This entry searches 13 crystals of four elements for one with a band gap of 3.1 eV, allowing 0.2 eV. I calculate candidates in turn with HSEsol, using VASP 6.6.1. These calculations start from structures relaxed earlier with PBE. Here is the mean atomic mass of each candidate, known beforehand.

| candidate | structure | mean atomic mass (u) |
|---|---|---|
| AlInSbP | P3m1 | 74 |
| Ba2LuNbO6 | Fm-3m | 64 |
| ZrHf2TiO8 | P-42m | 52 |
| Al4GaSbAs4 | R3m | 60 |
| KCuHgI4 | P222 | 116 |
| W2MoSi4Ge2 | C2 | 80 |
| Ga3SbAsP | Cm | 73 |
| Mn2ZnCoF8 | P2/m | 32 |
| TiSnPb2O6 | Amm2 | 68 |
| BaSrTi2O6 | Pmm2 | 42 |
| HfTiPb2O6 | I4/m | 74 |
| Rb2LiFeF6 | P-3m1 | 35 |
| AlInAsP | Pmm2 | 62 |

For crystals of four elements, those whose mean atomic mass is higher have mostly had a band gap that is smaller, according to earlier results. That guides which candidate comes next. First candidate: Ba2LuNbO6, with a band gap of 4.3 eV. Above target. The next choice is W2MoSi4Ge2, with a higher mean atomic mass of 80 u, giving 0.3 eV. The last two results, on a straight line, call for a mean atomic mass near 69 u. TiSnPb2O6 comes closest with 68 u and gives 3.1 eV. So this is the crystal that fits the target of 3.1 eV. The search ends after three runs.